Using PBEsol in VASP, we look for the biaxial strain in the (100) plane at which the maximum zone-centre phonon frequency without LO shift of WGe2 (I4/mmm) equals 265 cm⁻¹ to within 1 cm⁻¹. Keep in mind that calculations are available only at -0.5, 0, +0.5 and +1 %, so the answer has to be one of these settings.

The calculation at 0 % comes out at 269 cm⁻¹. Too high. To learn which direction helps, we make a second run at +1 % and obtain 262 cm⁻¹.

Drawing a straight line through the last two results, we expect the target at about +0.57 %. The nearest setting we can use is +0.5 %, and it gives 265 cm⁻¹. The result lies within the tolerance, and we are done.